# Selection of elemental crystals by linear thermal expansion coefficient at 300 K

The aim is to identify, among 8 elemental crystals, a crystal whose linear thermal expansion coefficient at 300 K is 6.1 ×10⁻⁶/K within 0.8 ×10⁻⁶/K. Calculations with LDA in Quantum ESPRESSO 7.5 are performed on one candidate at a time.

The shear moduli of the candidates are known from previous calculations and are given below.

```
candidate      shear modulus (GPa)
Ge (P4_2/mnm)                   36
Ir (fcc)                       250
Nb (bcc)                        19
Si (diamond)                    63
Mg (hcp)                        21
C (diamond)                    544
Pb (fcc)                        13
V (bcc)                         26
```

Prior results for elemental crystals suggest that the linear thermal expansion coefficient at 300 K is mostly smaller where the shear modulus is higher, and the search makes use of this relation.

The initial candidate, Nb, gives a value of 7.0 ×10⁻⁶/K. Because this value is above the target, the next calculation concerns V, whose shear modulus is higher, at 26 GPa. It returns 7.7 ×10⁻⁶/K. The result for V moved away from the target, contrary to the rule of thumb, which shows that the shear modulus does not determine the outcome alone. The search continues nonetheless. Since the value exceeds the target, the search turns to a crystal with a higher shear modulus, namely Si (63 GPa). The result is 2.4 ×10⁻⁶/K. The last two results, taken along a straight line, suggest a shear modulus near 37 GPa. Among those not yet calculated, Ge comes closest at 36 GPa. Its result is 5.7 ×10⁻⁶/K. This crystal thus satisfies the condition of the search, which ends here.